We calculate the volume per atom of Hf2Ti2WC5 (R3m) with MACE-MPA-0 in MACE 0.3.16 at several values of the strain along [1-100] under uniaxial stress, and stop when it reaches 11.32 Å³ within 0.01 Å³. At present the workflow accepts just the settings 0, +0.75, +1.5 and +2.25 %.

At 0 %, the first calculation yields 11.19 Å³. The last run leaves the value too low. It is known that stretching a crystal usually gives it more volume. Accordingly, the next run takes +1.5 %, giving 11.27 Å³.

By a linear estimate, the target lies at about +2.44 %. The run at +2.25 %, the nearest available setting, gives 11.32 Å³. That meets the tolerance, and the search for 11.32 Å³ ends here.